Question: at which biaxial strain in the (001) plane does the mean nearest-neighbour distance of Co3S4 (Fd-3m) come to 2.1717 Å, within 0.0020 Å? I answer it with PBE calculations in VASP. I can only run the calculation at -2, -1, 0, +1 and +2 %.

Starting point +2 %. Result: 2.1776 Å.

The value so far is too high. Since stretching a crystal usually moves its atoms apart, I moved to +1 %, which gave 2.1706 Å.

That is within the tolerance, so I stop here.